Using PBE in the unnamed plane-wave code, we calculated the effective electron mass of one candidate at a time, looking among 15 crystals of space group I4/mmm for a value of 0.277 mₑ within 0.030 mₑ. Earlier calculations had given the minimum direct gap for every candidate. These values are collected in the following table.

| candidate | minimum direct gap (eV) |
|---|---|
| GeO2 | 2.64 |
| SrPb2F6 | 4.47 |
| K3Na2Br5 | 4.00 |
| SrLi2Nb2O7 | 2.05 |
| Sr3Sn2O7 | 2.39 |
| YSc2GaN4 | 0.56 |
| Ba2CaCl6 | 4.75 |
| Y2ScInN4 | 0.49 |
| Cs2RbF3 | 5.40 |
| CaPb2Cl6 | 2.58 |
| Zr3HfO8 | 3.36 |
| LiAuO | 1.52 |
| SrPb2Cl6 | 2.02 |
| SiO2 | 5.36 |
| Ba3Zr2S7 | 0.82 |

Among crystals of space group I4/mmm, earlier results showed that the effective electron mass was mostly larger where the minimum direct gap was larger. The search followed this trend. The first candidate was SrPb2F6, whose effective electron mass came out as 1.584 mₑ. Being too high, the result led to the choice of Y2ScInN4, a crystal with a smaller minimum direct gap of 0.49 eV, which yielded 0.122 mₑ. From the last two results, a linear estimate gave a minimum direct gap of about 0.91 eV. Of those not yet calculated, Ba3Zr2S7 was nearest at 0.82 eV. It gave 0.261 mₑ. For Ba3Zr2S7, the calculation gave 0.261 mₑ, which met the target of 0.277 mₑ.